Selection of crystals that contain niobium by density of states near the Fermi level

The question was which of 12 crystals that contain niobium had a density of states near the Fermi level of 0.881 states/eV per atom, within 0.020 states/eV per atom. It was answered by PBEsol calculations in the unnamed plane-wave code, one candidate after another. For each candidate, the volume per atom from earlier calculations is given here.

```json
[
  {"candidate": "NbO", "structure": "Pm-3m", "volume per atom (Å³)": 12.3},
  {"candidate": "NbMo", "structure": "P2_1/m", "volume per atom (Å³)": 16.3},
  {"candidate": "NbIr", "structure": "Pmma", "volume per atom (Å³)": 15.7},
  {"candidate": "Nb2Mo3", "structure": "R-3m", "volume per atom (Å³)": 16.1},
  {"candidate": "NbGe2", "structure": "P6_222", "volume per atom (Å³)": 15.9},
  {"candidate": "ZrNbSn2O6", "structure": "R3m", "volume per atom (Å³)": 14.0},
  {"candidate": "NbPt2", "structure": "Immm", "volume per atom (Å³)": 15.5},
  {"candidate": "HfNb3N4", "structure": "Pm-3m", "volume per atom (Å³)": 10.7},
  {"candidate": "Nb2W", "structure": "P-3m1", "volume per atom (Å³)": 16.8},
  {"candidate": "ZrTa2NbSi2", "structure": "Fmm2", "volume per atom (Å³)": 16.5},
  {"candidate": "TiNbMo2N4", "structure": "P3m1", "volume per atom (Å³)": 9.9},
  {"candidate": "Ta2Nb3P5", "structure": "C2/m", "volume per atom (Å³)": 15.9}
]
```

In earlier results for crystals that contain niobium, those with a larger volume per atom mostly also had a higher density of states near the Fermi level, and this trend guided the search. The search started from ZrTa2NbSi2, which gave 0.619 states/eV per atom. Since the value was too low, Nb2W was calculated next, as its volume per atom of 16.8 Å³ was larger. The result was 0.889 states/eV per atom. With this, the crystal matching 0.881 states/eV per atom had been found, after two runs.